**The band gap of crystals that contain selenium and the search for a target value**

For 10 crystals that contain selenium, a band gap of 1.2 eV is sought, within 0.1 eV. One candidate at a time is calculated, using PBE0 in VASP. For the structures, an earlier relaxation with PBE was used. Known values of mean atomic mass are given for all candidates in the following table.

| candidate | mean atomic mass (u) |
|---|---|
| HgCdSe2 (P-4m2) | 117.74 |
| SiSnSe4 (P2) | 77.11 |
| Mg2Cd2TeSe3 (P3m1) | 79.74 |
| Mn3CdSe4 (P3m1) | 74.14 |
| CdSe (wurtzite) | 95.69 |
| Na2BiSbSe4 (Imma) | 86.58 |
| Y4MgZnSe8 (F-43m) | 76.93 |
| Mg2SeS (P3m1) | 39.91 |
| GaAgSeS (I2_12_12_1) | 72.16 |
| CsBiTeSe (Pmm2) | 137.12 |

It has been found for crystals that contain selenium that, where the mean atomic mass is higher, the band gap is mostly smaller. This guides the search. The first choice is Mg2Cd2TeSe3, with a result of 2.5 eV. This is too high. So a crystal with a higher mean atomic mass is taken next: HgCdSe2, with 117.74 u. It gives 1.2 eV. The crystal sought has therefore been found.